### Debye temperature as the selection criterion among crystals of space group P3m1

Which of 9 crystals of space group P3m1 has a Debye temperature of 760 K, within 10 K? To answer this, MACE-MPA-0 calculations in MACE were run for one candidate at a time. The table below records the mean nearest-neighbour distance of each candidate, taken from earlier calculations.

| candidate | mean nearest-neighbour distance (Å) |
|---|---|
| SiGe11 | 2.4576 |
| MgZn4Cd3O8 | 2.0304 |
| CrCoTeSe | 2.5987 |
| InAlN2 | 1.9610 |
| AlGa2As2P | 2.4272 |
| HfWCN | 2.1979 |
| ZnBeCdSe3 | 2.3965 |
| Co2PtRh | 2.5664 |
| GeSiC2 | 1.9353 |

Earlier data on crystals of space group P3m1 linked a larger mean nearest-neighbour distance with a lower Debye temperature in most cases. This relation, limited to crystals of space group P3m1, directed the search.

For CrCoTeSe, the first candidate, the result was 242 K.

Since the value fell short of the target, GeSiC2 was chosen for its smaller mean nearest-neighbour distance of 1.9353 Å. Its result was 766 K.

This was the crystal sought, and the search for 760 K ended after two runs.